Among 11 crystals that contain strontium, I searched for one whose volume per atom is 17.5 Å³ to within 0.6 Å³. Each candidate was calculated separately with LDA in GPAW 26.7.0. Known mean atomic mass of the candidates:

| candidate | mean atomic mass (u) |
|---|---|
| Sr2NbPbO6 (P4/mmm) | 57.1 |
| SrHfGa10Co2 (Pmmm) | 77.2 |
| SrSiO3 (cubic perovskite) | 32.7 |
| SrTi2PbO6 (I-42m) | 48.7 |
| Sr2PCl (R-3m) | 60.4 |
| SrCu5 (P6/mmm) | 67.6 |
| Sr2CaBiN (P4/mmm) | 87.7 |
| SrZn2N2 (P-3m1) | 49.3 |
| BaSr3Li4P4 (C2/m) | 46.0 |
| SrTiSnPbO6 (I-4) | 55.7 |
| Sr4Te3S (Pm-3m) | 95.7 |

Earlier results for crystals that contain strontium link the two properties: a higher mean atomic mass mostly means a larger volume per atom. I pick the candidate accordingly. My first calculation was for SrSiO3. It gave 9.6 Å³. Since the value falls short of the target, I took SrTiSnPbO6, whose mean atomic mass is higher at 55.7 u. The result was 12.2 Å³. The result is below the target. Next came SrCu5, with a higher mean atomic mass of 67.6 u, which gave 14.8 Å³. The two latest results, joined by a straight line, point to a mean atomic mass of roughly 80.0 u. I chose SrHfGa10Co2, whose mean atomic mass of 77.2 u is closest, and got 16.1 Å³. Linear estimate: mean atomic mass of about 87.5 u. Nearest remaining candidate: Sr2CaBiN, 87.7 u. Result: 25.2 Å³. The search closes without a match. Judging by the guiding rule and what I have computed so far, the mean atomic mass of the wanted crystal should be between 77.2 u and 87.7 u. Among the candidates I have not yet tried, none lies in this window. The nearest value I obtained was SrHfGa10Co2's, at 16.1 Å³.